At which strain along [0001] under uniaxial stress does the maximum zone-centre phonon frequency without LO shift of MgZnO2 (R-3m) come to 563 cm⁻¹ within 1 cm⁻¹? This was determined from a series of r2SCAN calculations performed with the unnamed code. Runs are available at -2.25, -1.5, -0.75 and 0 % and at no other settings.

We began at 0 %, which yields 557 cm⁻¹. An undershoot at the very first run, which used the outermost setting, leaves a single direction open. Moving one step in that direction, to -1.5 %, gives 563 cm⁻¹. This lies within the tolerance, and the search ends here.